The question here is at which pressure the Fermi velocity of Au (fcc) reaches 13.57 ×10⁵ m/s, within 0.01 ×10⁵ m/s. Calculations with PW91 in FLEUR MaX-R8.1 are used to answer it. Relaxed structures were taken from a prior step with PBEsol. Within this work, runs are possible at 0, 2, 4 and 8 GPa and at no other settings.

The first run, at 0 GPa, gives 13.52 ×10⁵ m/s. Because the opening run already used the outermost setting and came out too low, the search could move in one direction only. The next run used 4 GPa, with the result 13.63 ×10⁵ m/s. Drawing a straight line through the last two results puts the target at about 1.8 GPa, so the next run is at 2 GPa, the nearest setting available. It gives 13.57 ×10⁵ m/s. Since this result is close enough to the target of 13.57 ×10⁵ m/s, the search ends.

The complete set of runs, arranged in the order in which they were made, is given in the table that follows.

```
pressure (GPa),mean Fermi velocity (×10⁵ m/s)
0,13.52
4,13.63
2,13.57
```